The change in volume per atom of TiAl (P4/mmm) depends on the pressure. We look for the setting that gives -6.9 %, within 0.4 %. Each run uses vdW-DF-cx in VASP. Our data set gives results at 5, 10, 15 and 20 GPa only.

At 15 GPa the calculation gives -9.8 %.

The value is too low. One run does not show which way to go, so we try 10 GPa. It gives -7.0 %. This is close enough. We end the search here.